Determination of the pressure that yields a target volume per atom in Ge2SnTe3 (P4/mmm)

This study seeks the pressure that brings the volume per atom of Ge2SnTe3 (P4/mmm) to 25.42 Å³, within 0.20 Å³, by means of PET-OMat-S calculations with UPET. In the present work, only the settings 0, 2, 4, 6 and 8 GPa were accessible to calculation.

The search starts at 0 GPa and returns 29.08 Å³. The value obtained so far is too high. Since pressure lowers the volume per atom, the next run used 2 GPa, which gave 27.87 Å³. The straight line through the preceding two runs meets the target at roughly 6.0 GPa. At the nearest available setting, 6 GPa, the result is 26.04 Å³. A linear estimate based on the last two runs places the target near 7.4 GPa. The closest available setting is 8 GPa, which yields 25.40 Å³. The value thus meets the target of 25.42 Å³ within the stated tolerance, and the search ends here after four runs.

The following table summarises all runs in the order in which they were performed.

| pressure (GPa) | volume per atom (Å³) |
|---|---|
| 0 | 29.08 |
| 2 | 27.87 |
| 6 | 26.04 |
| 8 | 25.40 |